The question is at which strain along [0001] under uniaxial stress the mean nearest-neighbour distance of ZnPb6Se7 (R-3m) reaches 2.9744 Å, within 0.0004 Å. Calculations with PET-OMAD-S in UPET are used to answer it. The accessible settings are limited to 0, +1.2, +2.4 and +3.6 %.

The search begins at +1.2 %, which yields 2.9725 Å. So far the value is too low. The relevant fact is that stretching a crystal usually moves its atoms apart. Accordingly, +3.6 % is tried next. Its result is 2.9785 Å. A straight line through the last two runs reaches the target at about +2.0 %. The nearest available setting is +2.4 %, which gives 2.9747 Å. With this value the target is reached within the tolerance. The search is complete.

The following table summarizes every run in chronological order.

\begin{tabular}{lr}
\hline
strain (\%) & mean nearest-neighbour distance (Å) \\
\hline
1.2 & 2.9725 \\
3.6 & 2.9785 \\
2.4 & 2.9747 \\
\hline
\end{tabular}